### Screening crystals of three elements by mean nearest-neighbour distance

Which of 13 crystals of three elements has a mean nearest-neighbour distance of 2.41 Å, within 0.03 Å? We calculate the mean nearest-neighbour distance with PBE in VASP, one candidate after another.

The mean atomic mass of each candidate is already known and appears in the following table.

| candidate | mean atomic mass (u) |
|---|---|
| TaSnS8 (P422) | 56 |
| FeBO3 (R-3c) | 23 |
| LiZnN (P4_2/mmc) | 29 |
| Hf2AsC (R-3m) | 111 |
| Mg3CdO4 (Cm) | 31 |
| Zr2HgN2 (P4mm) | 82 |
| Mg4CdO5 (I4/m) | 29 |
| In7Ag4Sb (R3m) | 113 |
| CrMo5Si2 (P-4m2) | 73 |
| InCuSe2 (P6_3/mmc) | 84 |
| ZnBeSe2 (I-42d) | 58 |
| Co3PdPt2 (P3m1) | 112 |
| YZn4Al8 (I4/mmm) | 44 |

Earlier results establish a rule that holds for crystals of three elements: the mean atomic mass and the mean nearest-neighbour distance mostly rise together. This rule steers the search.

1. We calculate Co3PdPt2 first and obtain 2.57 Å.
2. To bring the result down, we take a crystal with a lower mean atomic mass, namely InCuSe2 at 84 u. Its result is 2.40 Å.

The result matches the target within the tolerance, which identifies this crystal as the one sought.